## Selecting from crystals that contain gallium by target bulk modulus

The aim is to find, among 10 crystals that contain gallium, one with a bulk modulus of 189.18 GPa, to within 6.00 GPa. The bulk modulus is calculated with SevenNet-l3i5 in SevenNet, one candidate at a time.

The table sets out the formation energy of every candidate, as known from earlier calculations.

```
candidate          formation energy (eV/atom)
Sc2AlGaO6 (P-6m2)                      −2.973
AlGaO3 (R-3)                           −2.414
Ga2InBiO6 (R3)                         −1.542
Ga2InAsP2 (Cm)                         −0.341
ScGa3O6 (R3)                           −2.225
AlGaIn2Sb4 (Pmm2)                      −0.132
MgGaInO4 (Imma)                        −1.973
ScAl2GaN4 (P-42m)                      −1.182
CsGaS2 (C2/c)                          −1.074
Nb3AlGa2N8 (Pm)                        −0.680
```

Earlier results suggest that, within crystals that contain gallium, the bulk modulus is mostly lower where the formation energy is higher. This informs the next choice. The search starts with Ga2InAsP2, which gives 60.96 GPa. Too low, so the search moves to a lower formation energy and takes MgGaInO4, with −1.973 eV/atom. The result is 142.80 GPa. By a linear estimate, the target corresponds to a formation energy of about −2.898 eV/atom. Of the remaining candidates, Sc2AlGaO6 is closest at −2.973 eV/atom. Its result is 186.08 GPa. Close enough to 189.18 GPa, so this crystal is the one looked for.